We look among 11 crystals that contain niobium for one whose mean nearest-neighbour distance is 2.0966 Å, to within 0.0300 Å. Each candidate is calculated separately with SevenNet-l3i5 in SevenNet. For each candidate we already have the mean atomic mass:

| candidate | mean atomic mass (u) |
|---|---|
| HfNbPb2O6 (P4/mmm) | 78 |
| Na2Nb2Se3O3 (R3) | 52 |
| Nb3Ga2W3 (R32) | 121 |
| Ta3NbO10 (Cm) | 57 |
| Hf3Nb3Al6C10 (P-3m1) | 50 |
| Li2NbBiO6 (P4/m) | 41 |
| Li2NbAsO6 (R-3) | 28 |
| Zr2NbWC4 (C2/m) | 63 |
| NbWMo2Si4Ge4 (P1) | 73 |
| NbAsO5 (Cc) | 35 |
| TaNbVC3 (I4mm) | 60 |

The choice is guided by earlier results for crystals that contain niobium, in which a higher mean atomic mass mostly meant a larger mean nearest-neighbour distance.

Nb3Ga2W3 first. Its mean nearest-neighbour distance is 2.6157 Å. Since that is too high, we pick a crystal with a lower mean atomic mass, namely NbWMo2Si4Ge4 at 73 u. It gives 2.6585 Å. The result for NbWMo2Si4Ge4 moved away from the target, against the rule of thumb. So the mean atomic mass is not all that counts. The search goes on. Since that is too high, we pick a crystal with a lower mean atomic mass, namely Li2NbAsO6 at 28 u. It gives 1.9037 Å. The last two results, on a straight line, point to a mean atomic mass of about 40 u. Li2NbBiO6 is closest with 41 u and gives 2.0991 Å. This is the crystal that was sought, with a value matching 2.0966 Å.